The aim is to find the pressure at which the density of CdPtH6 (R-3) comes to 8.260 g/cm³, within 0.050 g/cm³. Calculations with PBEsol in GPAW are used for this. The runs are restricted to the settings 0, 1.5, 3 and 6 GPa. Intermediate values cannot be computed.

Starting at 3 GPa, the result is 7.866 g/cm³.
As pressure raises the density, and the present result is too low, the setting 6 GPa lies on the appropriate side. Its run gives 8.279 g/cm³.
This is within the tolerance, and the search ends here.
Interpolating between the runs gives about 5.86 GPa for a value of exactly 8.260 g/cm³.